The aim is to determine the biaxial strain in the (100) plane for which Sr2TiSnO6 (I4/m) attains a band gap of 3.11 eV, within a tolerance of 0.01 eV. The calculations are carried out in GPAW with LDA. All structures used here were previously relaxed with PBEsol. Calculations are available only at the following settings: -1.5, -1, -0.5 and 0 %.

At 0 %, the initial calculation yields 3.03 eV. At the extreme setting used first, the value was too low. This leaves only the settings on one side to be tried. The run at -0.5 % gives 3.08 eV.

From the last two runs, a linear estimate puts the target at about -0.80 %. Of the settings available, -1 % lies closest, and there the result is 3.12 eV. With this result inside the tolerance, the search is complete after three runs.

The runs described above are listed below in the order in which they were carried out.

```
strain (%)  band gap (eV)
0                    3.03
-0.5                 3.08
-1                   3.12
```